# InP (zinc blende): share of In replaced by Al required for a target volume per atom

Runs with PET-OMAD-S in UPET are used to locate the share of In replaced by Al at which the volume per atom of InP (zinc blende) equals 25.300 Å³, within 0.200 Å³. The calculations can be done at 0, 25, 50, 75 and 100 % and at no other settings.

Run 1, at 25 %, gives 24.049 Å³.

Too low. One run does not show which way to go, so a second run at 0 %: 25.423 Å³. The target was 25.300 Å³, and this result is within tolerance. Done.